**Exercise: the in-plane stress of HfTiO4 (C2) as a function of the biaxial strain in the (001) plane**

Problem: at which biaxial strain in the (001) plane does the in-plane stress of HfTiO4 (C2) reach 2.20 GPa, within 0.40 GPa? We answer this with PET-OMat-S calculations in UPET. Calculations are available only at the following settings: -2, -1, +1 and +2 %.

At +2 %, the first result is 4.19 GPa. Recall that more stretching needs more tensile stress. The value so far being too high, the next run takes +1 %, and the result is 2.22 GPa. This is within the tolerance, so the search ends.